Finding a target volume per atom for Nb2Ru9Mo (P4/mmm) by varying the pressure

Our question is simple to state: what pressure brings the volume per atom of Nb2Ru9Mo (P4/mmm) to 14.161 Å³, to within 0.010 Å³? Calculations with PBEsol in SIESTA will tell us. Runs are available at 0, 2, 4 and 6 GPa and at no other settings.

Starting at 0 GPa, the calculation returns 14.248 Å³.

Our current value is too high. Because pressure lowers the volume per atom, the next run uses 2 GPa, and the result is 14.158 Å³. This is within the tolerance of the target, so the search ends here after two runs.